Sought here is a crystal among 14 crystals that contain selenium with a minimum direct gap of 1.70 eV, within 0.07 eV. Values come from BLYP in SIESTA, one candidate at a time. Prior to these calculations, PBEsol was used to relax the structures.

Listed below: the known mean atomic mass of all candidates.

```
candidate   structure  mean atomic mass (u)
CdPb6Se7         R-3m                136.31
Mg3SeS2          P3m1                 36.00
NaGaSe2        I4/mcm                 62.66
MgCdSeS          P3m1                 61.94
Sc2CdSe4       spinel                 74.03
Sc2GeTe3Se       Imm2                 89.19
In2CdSe4       spinel                 93.99
Cd3SeS2          P3m1                 80.05
Zn3SeS2          P3m1                 56.54
ZnPb6Se7         R-3m                132.96
Y2CdSe4        spinel                 86.59
Lu2CdSe4       spinel                111.18
LiGaSe2          Ibam                 58.65
Al2CdSe4       spinel                 68.89
```

Guiding the choice is a trend from earlier results for crystals that contain selenium: those with a higher mean atomic mass mostly have a smaller minimum direct gap.

1. Starting with MgCdSeS gives 1.92 eV.
2. Too high. Turning to a higher mean atomic mass, the next candidate is Al2CdSe4 (68.89 u), which gives 1.72 eV.

With a result matching 1.70 eV, this crystal is the one looked for. It took two runs.